Which of these 12 crystals that contain yttrium has a volume per atom of 24.977 Å³, within 0.500 Å³? The volume per atom is calculated with PBE in VASP, one candidate at a time.

For every candidate, the mean atomic mass is known in advance. Here it is:

| candidate | structure | mean atomic mass (u) |
|---|---|---|
| Y2Be2Pb | P4/mmm | 80.6 |
| Gd2YN3 | P-3m1 | 74.2 |
| Y3Rh | Cu3Au type | 92.4 |
| Y3BO4 | Pm-3m | 42.7 |
| Y2C | R-3m | 63.3 |
| Y2GeS4 | C2/m | 54.1 |
| Y3W | Cu3Au type | 112.6 |
| Y3TaF2 | P-62m | 80.9 |
| YAuS2 | P4/mmm | 87.5 |
| YSe2 | fluorite | 82.3 |
| Y2ScAu | P-3m1 | 104.9 |
| Y2HfF | Cmmm | 93.8 |

The choice here is guided by earlier results for crystals that contain yttrium, where a higher mean atomic mass has mostly come with a larger volume per atom.

First up is Y3BO4, with a result of 14.771 Å³. The value falls short, so the search turns to Y3Rh, whose mean atomic mass is higher at 92.4 u. Its result is 25.298 Å³. The result falls within the tolerance, so this crystal is the answer and no more candidates need checking.